Screening crystals of three elements by band gap

For 9 crystals of three elements, PBE+D3(BJ) calculations in ABINIT determine the band gap one crystal at a time until one matches 1.025 eV within 0.090 eV. A prior relaxation with r2SCAN provides the crystal structures for these calculations. Below, we list the mean atomic mass that is already known for each candidate.

<table>
<tr><th>candidate</th><th>mean atomic mass (u)</th></tr>
<tr><td>LiBrO3 (R3m)</td><td>27</td></tr>
<tr><td>K2SnCl6 (P2_1/c)</td><td>46</td></tr>
<tr><td>Si3SnO8 (C2/m)</td><td>28</td></tr>
<tr><td>Rb5AgTe3 (P-62m)</td><td>102</td></tr>
<tr><td>CsBrO3 (R3m)</td><td>52</td></tr>
<tr><td>KBrO3 (R3m)</td><td>33</td></tr>
<tr><td>ZnBe2F6 (C222)</td><td>22</td></tr>
<tr><td>MgZnO2 (Cm)</td><td>30</td></tr>
<tr><td>SnSiO4 (Pmmm)</td><td>35</td></tr>
</table>

This trend holds for crystals of three elements in earlier results: as the mean atomic mass gets higher, the band gap mostly gets smaller. It guides which candidate comes next. First, we calculate ZnBe2F6 and obtain 6.060 eV. Too high, so we choose Rb5AgTe3, whose mean atomic mass is higher at 102 u. Its result is 1.051 eV. The result falls within the tolerance of the target, so this crystal is the one sought, found after two runs.